Calculations with MACE-MPA-0 in MACE 0.3.16, made for one candidate at a time, are used to identify which of 12 crystals that contain zirconium has a formation energy of -0.6116 eV/atom, within 0.1000 eV/atom.

For each candidate, the mean nearest-neighbour distance is known from earlier calculations and is given here.

```
candidate       structure  mean nearest-neighbour distance (Å)
ZrCo2         cubic Laves                                 2.59
Zr3Hf2Pb5O15          R3m                                 2.13
ZrTiMoN3             I4mm                                 2.11
ZrV2N3               Immm                                 2.05
ZrHfO4                 Pc                                 2.09
ZrTi2NbSi4             Pm                                 2.51
BaZrIr6Si4         P6/mmm                                 2.56
Zr2HfSnS8             I-4                                 2.50
SrZr3O6               R32                                 2.13
ZrHf5N6              C2/m                                 2.25
Zr3Hf2C5             R-3m                                 2.34
Zr2TiTa5Si4          Cmm2                                 2.64
```

Among crystals that contain zirconium, a larger mean nearest-neighbour distance has mostly gone with a higher formation energy in earlier results. The choice of candidate follows this. For the first candidate, ZrTiMoN3, the formation energy comes out as -1.2466 eV/atom. A larger mean nearest-neighbour distance is needed after this low result, and ZrHf5N6, at 2.25 Å, is calculated next, giving -1.8091 eV/atom. Contrary to the rule of thumb, ZrHf5N6 gives a value further from the target, which shows that the mean nearest-neighbour distance is not the only factor. Further candidates are calculated. Since the result falls short of the target, the next candidate is ZrTi2NbSi4, with a larger mean nearest-neighbour distance of 2.51 Å. Its result is -0.7533 eV/atom. The last two results, on a straight line, point to a mean nearest-neighbour distance near 2.54 Å. Among the candidates not yet calculated, BaZrIr6Si4 (2.56 Å) lies nearest and gives -0.6179 eV/atom. In total four runs were needed to find the crystal that was looked for.